**Searching films with (10-10) faces that contain nitrogen for a given electron affinity**

We seek, among 9 films with (10-10) faces that contain nitrogen, one with an electron affinity of 2.86 eV (tolerance 0.10 eV). Candidates are calculated one by one with r2SCAN in VASP. All structures were first relaxed using PBEsol.

We begin with the band gap of each candidate, known from earlier calculations.

```
candidate       crystal structure                     film  band gap (eV)
BN(10-10)                wurtzite                   11.0 Å            4.4
Sc2InN3(10-10)              P-3m1                    8.4 Å            0.4
Al2BN3(10-10)                   –    8 Å, B at the surface            3.7
Sc5AlN6(10-10)               P31m                    5.4 Å            1.2
ScAl2N3(10-10)                  –   8 Å, Sc at the surface            2.0
GaN(10-10)               wurtzite                    5.5 Å            2.3
InN(10-10)               wurtzite                    9.2 Å            0.5
Al2InN3(10-10)                  –   8 Å, In at the surface            0.8
GaIn3N4(10-10)                  –  12 Å, Ga at the surface            0.5
```

For films with (10-10) faces that contain nitrogen, earlier results show the electron affinity is mostly smaller where the band gap is larger. That points the way. Starting with ScAl2N3(10-10), the calculated electron affinity is 1.74 eV. Since the value falls short of the target, we choose a smaller band gap: InN(10-10) (0.5 eV), which gives 4.77 eV. From the last two results, a straight line places the target at about 1.4 eV in band gap. We take Sc5AlN6(10-10) (1.2 eV) and obtain 1.88 eV. The linear estimate for the band gap is about 1.0 eV. The nearest candidate left is Al2InN3(10-10) (0.8 eV), giving 4.07 eV. After four runs, the search ends without a match. The results and the guiding rule place the wanted band gap between 0.8 eV and 1.2 eV, but no remaining candidate lies within these bounds. Closest was Sc5AlN6(10-10), with 1.88 eV.